At which thickness of a film with (11-20) faces does the work function of W2SiC (P-6m2) come to 4.318 eV, within 0.008 eV? I tried to answer this with PBE calculations in VASP. I used crystal structures that had already been relaxed with PBEsol. The settings available to me were limited to 5.9, 7.4, 8.9 and 10.4 Å.

I began with 10.4 Å, which gives 4.478 eV.
At the edge of the available range, the first setting gives a value above the target. The search is thus restricted to one side. Setting 7.4 Å is tried next and yields 4.439 eV.
The last step helped but was not enough. Going on to 5.9 Å, I obtained 4.321 eV.
This falls within the tolerance, and I stopped there.